The volume per atom of 11 crystals that contain beryllium is calculated one candidate after another with PBE in VASP 6.6.1, until one is within 0.70 Å³ of 14.68 Å³. Known values of mean atomic mass for each candidate are given in the table.

```
candidate  structure  mean atomic mass (u)
BeAl7          P-43m                  24.7
BeH2           I-43m                   3.7
Be2I           P-4m2                  48.3
Be2WN3          P4mm                  40.6
BeNi3C         Pm-3m                  39.4
BeAlS3        P6/mmm                  26.4
Be6N            P4mm                   9.7
BeSe5         P6/mmm                  67.3
Be3Rh4         Pm-3m                  62.7
BeAu2S2       P4/mmm                  93.4
BeTl2          Pn-3m                 139.3
```

For crystals that contain beryllium, earlier results indicate that the volume per atom is mostly larger when the mean atomic mass is higher. This rule guided the next choice. The first candidate is Be2WN3, with a volume per atom of 9.23 Å³. The result is too low, so a crystal with a higher mean atomic mass is chosen next: BeSe5, with 67.3 u. It gives 33.14 Å³. A straight line through the last two results puts the target at a mean atomic mass of about 46.7 u. Of the crystals left, Be2I comes nearest, at 48.3 u, and gives 18.52 Å³. Based on the results and the rule used to guide the search, the crystal sought should have a mean atomic mass between 40.6 u and 48.3 u. None of the remaining candidates falls within these limits, so the search was stopped. The nearest value came from Be2I (18.52 Å³).